A search over the biaxial strain in the (001) plane for a given volume per atom of BPO4 (I-4)

The exercise asked at which biaxial strain in the (001) plane the volume per atom of BPO4 (I-4) reached 11.162 Å³, within 0.010 Å³. Calculations with PET-OMat-S in UPET were used to answer it. Runs could be carried out only at 0, +0.5, +1 and +1.5 %, so the search was restricted to these settings.

At 0 %, the first calculation gave 10.998 Å³.

Given a value that was too low, and given that stretching a crystal usually gives it more volume, the search moved to +1 %. The calculation returned 11.157 Å³. The value was within the tolerance of the target, which ended the search.